Search over biaxial strain in the (0001) plane for a target maximum zone-centre phonon frequency without LO shift of Li2MoSnO6 (R-3)

The target is a maximum zone-centre phonon frequency without LO shift of 835.1 cm⁻¹ for Li2MoSnO6 (R-3), with a tolerance of 2.0 cm⁻¹. The setting varied is biaxial strain in the (0001) plane, and each point is calculated with PET-OMAD-S in UPET 0.3.1. Only -4.5, -3, -1.5 and 0 % can be used as settings for the runs.

A first calculation at 0 % returns 823.0 cm⁻¹. Since the first run, at the extreme setting, came out too low, the search can only move in one direction. -1.5 % comes next and gives 829.8 cm⁻¹. A straight line through the two latest results crosses the target at roughly -2.7 %. With -3 % as the nearest available setting, the run gives 838.8 cm⁻¹. Neither -3 % nor -1.5 % gives a result within the tolerance, although the target of 835.1 cm⁻¹ lies between them and no setting exists in between. The best is -3 %, with 838.8 cm⁻¹. A straight line through both results meets the target at roughly -2.4 %.